We search for the biaxial strain in the (100) plane that brings the band gap of ZnCdSeS (Pmm2) to 1.384 eV, allowing 0.010 eV, using r2SCAN in the unnamed plane-wave code. Calculations can be done at 0, +0.75, +1.5 and +2.25 % only, which sets the resolution of the answer.

The first run, at +2.25 %, gives 1.208 eV. Run one was made at the edge of the available settings. Its value was too low, which leaves settings on one side only. Setting +1.5 % comes next and gives 1.297 eV. A straight line through the last two runs reaches the target at about +0.77 %. The nearest available setting is +0.75 %, which gives 1.382 eV. With this, the target is met and the search is complete.